The pressure is varied until the calculated lattice parameter a of TaRuS4 (P2_1/c) comes within 0.007 Å of 5.951 Å. All runs use PBE in Quantum ESPRESSO 7.5. Calculations can be carried out only at the following settings: 0, 5, 10 and 15 GPa.

The search begins at 15 GPa, where the result is 5.815 Å. At this stage the result was too low. It is known that pressure usually shortens the lattice parameters. Accordingly, the search moved to 10 GPa, where the calculated value was 5.856 Å.

The straight line through the two most recent points crosses the target at about -1.6 GPa. A run at 0 GPa, the nearest available setting, gives 5.955 Å. This satisfies the tolerance. In total the search comprised three runs.

In order of execution, the runs were as follows.

```
pressure (GPa),a (Å)
15,5.815
10,5.856
0,5.955
```